The task is to find the thickness of a film with (11-20) faces at which MgZnSeS (R3m) has a minimum direct gap of 2.775 eV, to within 0.010 eV, using calculations with PBE+D3(BJ) in SIESTA. All calculations start from structures that were relaxed with PBEsol in a previous step. Keep in mind that runs are available only at 4, 6, 8 and 10 Å, so the answer has to be one of these values.

The first calculation, at 8 Å, yields 2.746 eV. That is below the target, but one point is not enough to know in which direction to move. A second run at 10 Å gives 2.587 eV. Since the last step made things worse, we turn around and go to 4 Å, obtaining 3.074 eV. The target now lies between the results at 4 Å and 8 Å, so we try 6 Å, which lies between them. It gives 2.780 eV. The result is within the accepted tolerance, so we can stop.